For HgPdPb4 (I422), I want to know at which strain along [001] under uniaxial stress the mean nearest-neighbour distance equals 3.086 Å to within 0.001 Å. I run SIESTA with optB88-vdW at a series of settings to find out. I have set up calculations at -2, -1, 0 and +1 % only. Settings between these values are not possible.

I started at -2 %, which gives 3.066 Å. The value so far was too low. Since stretching a crystal usually moves its atoms apart, I moved to 0 %, on the side this points to, and obtained 3.079 Å.

From a straight line through the two most recent points, the target should be near +1.1 %. Running at +1 %, the closest available setting, gives 3.086 Å. That result, 3.086 Å at +1 %, is close enough to 3.086 Å, and the search ends here after three runs.